Calculations with PBEsol in Quantum ESPRESSO are used to find the pressure at which Re (hcp) has a Grüneisen parameter of 2.222, within 0.005. No settings other than 0, 2, 4 and 8 GPa can be used for runs.

The search is started at 0 GPa, where 2.321 is obtained.

The first run was made at one end of the available settings, and its value was too high. Only settings on one side remain, so 2 GPa was run next. It gave 2.294.

By linear estimate, the target should be reached at about 7.3 GPa. The next run is therefore made at 8 GPa, which gives 2.222.

The result is close enough to 2.222, so the search is ended. In total, three runs were made.